The task is to identify, among 12 crystals of four elements, a crystal whose maximum zone-centre phonon frequency without LO shift equals 441.01 cm⁻¹ within 20.00 cm⁻¹. Calculations are performed with PET-OMat-S+D3(BJ) in UPET for one candidate at a time.

Values of the bulk modulus from earlier calculations are available for all candidates and are listed below.

```
candidate,bulk modulus (GPa)
Ga7InTe3Se5 (P3m1),28.4
Zr3HfSe7S (P3m1),40.6
WMoSe3S (Pmn2_1),56.1
Sc2AlIn2N5 (R3m),195.7
Sc2Sb2Te3S3 (Cm),33.8
Sc2Ga3InN6 (P3m1),200.2
Zn4Te2SeS (Pm),53.6
MgZn2SeS2 (P3m1),65.2
AlGaIn2P4 (P-4m2),74.3
LaFe2BiO6 (R3),134.3
Cs2CaZnBr6 (Fm-3m),26.5
GaIn2As2P (I-4m2),61.3
```

In earlier results for crystals of four elements, those with a higher bulk modulus have mostly shown a higher maximum zone-centre phonon frequency without LO shift too, and the selection of candidates relies on this.

We begin with GaIn2As2P, and the calculation gives 312.02 cm⁻¹. Because the last result is too low, we move to LaFe2BiO6, whose bulk modulus of 134.3 GPa is higher. The calculation yields 671.74 cm⁻¹. From the last two results on a straight line, the target lies at about 87.5 GPa in bulk modulus. The run on AlGaIn2P4 (74.3 GPa) gives 428.34 cm⁻¹. The calculation for AlGaIn2P4 gives 428.34 cm⁻¹, which is within the tolerance, so the search is complete after three runs.